**TiO2 (I4_1/amd): setting the volume per atom with the share of Ti replaced by Zr**

The question here is at which share of Ti replaced by Zr the volume per atom of TiO2 (I4_1/amd) reaches 14.506 Å³, within 0.100 Å³. We answer it with PBE calculations in the unnamed code. The available settings are limited to 0, 25, 50, 75 and 100 %.

The first run, at 0 %, gives 11.666 Å³. The first run already used a setting at one end of the range, and its result came out too low. That leaves only the settings on one side, so the next run uses 50 %, which gives 13.106 Å³.

A linear estimate from the last two runs points to about 99 %. The nearest setting we can use is 100 %, and it gives 14.572 Å³. The result falls within the tolerance, so the search is finished after three runs.